The task is to find, among 12 crystals that contain arsenic, a crystal whose transverse speed of sound is 2.815 km/s to within 0.060 km/s. I run PBE calculations in VASP for one candidate after another.

From earlier calculations I already know the mean nearest-neighbour distance of each candidate:

```
candidate              mean nearest-neighbour distance (Å)
Al2GaSb2As (Imm2)                                   2.5615
CdAs2O6 (P-31m)                                     1.9209
NaBeAs (half-Heusler)                               2.5341
Li2PbAsN (P4/mmm)                                   2.3122
Al6AsPN4 (Cm)                                       1.9937
Ga3SbAs2 (P3m1)                                     2.5180
Y2AsPO8 (I-4m2)                                     1.7513
Al6As3P2N (P31m)                                    2.2147
AlGa3SbAs2P (Cm)                                    2.4717
Sr2Li2AsP (Pmm2)                                    2.7520
AlIn4As4P (R3m)                                     2.5878
GaAs (wurtzite)                                     2.4852
```

Earlier results on crystals that contain arsenic link a larger mean nearest-neighbour distance to a lower transverse speed of sound in most cases, and I rely on that when picking candidates. I begin the search with Ga3SbAs2 and obtain a transverse speed of sound of 2.548 km/s. Too low, so the next candidate should have a smaller mean nearest-neighbour distance. I pick GaAs, with 2.4852 Å, which gives 2.808 km/s. That matches the target of 2.815 km/s, and I stop after two runs.